Target for this series: a density of 5.0 g/cm³ for Cs2Ni3Se4 (Fmmm), within 0.1 g/cm³, by adjusting the share of Ni replaced by Pd. Calculations are done with SevenNet-0 in SevenNet. No settings other than 0, 33.3, 66.7 and 100 % could be computed in this series.

The first run, at 33.3 %, gave 5.2 g/cm³. As the value is too high and the direction is not yet known, a second point was calculated at 100 %. The result was 5.4 g/cm³. The direction taken was wrong. The next calculation, at 0 % on the other side, gave 5.0 g/cm³. The result agrees with the target of 5.0 g/cm³ within the tolerance, so no further runs are needed. The search took three runs.

For reference, all runs are collected in the following table in chronological order.

| share replaced (%) | density (g/cm³) |
|---|---|
| 33.3 | 5.2 |
| 100 | 5.4 |
| 0 | 5.0 |